To find which of 10 crystals of two elements reaches a minimum direct gap of 3.622 eV (within 0.200 eV), candidates were run one by one with HSE03 in VASP. Relaxation of the crystal structures had been carried out with r2SCAN beforehand. For guidance, the table gives the already known mean atomic mass of every candidate.

| candidate | structure | mean atomic mass (u) |
|---|---|---|
| Si7Ge9 | Cm | 53.14 |
| AlAs | P4_2/mnm | 50.95 |
| Si9C | I-4 | 26.48 |
| CO2 | P6_222 | 14.67 |
| SnC | zinc blende | 65.36 |
| Si3Ge2 | Imm2 | 45.90 |
| InSb | zinc blende | 118.29 |
| GeO2 | P6_222 | 34.88 |
| BP | wurtzite | 20.89 |
| GeC5 | P3m1 | 22.11 |

Earlier results for crystals of two elements show that those with a higher mean atomic mass mostly have a smaller minimum direct gap. This guides the choice of candidates. A first calculation for Si9C returns 1.548 eV. Next, CO2, picked for its lower mean atomic mass of 14.67 u because the last value was too low. It returns 8.357 eV. Linear estimate from the last two results: a mean atomic mass of about 22.88 u. The closest candidate left is GeC5, at 22.11 u, which yields 3.507 eV. The crystal meets the requirement, so no further candidates are checked. Total: three runs.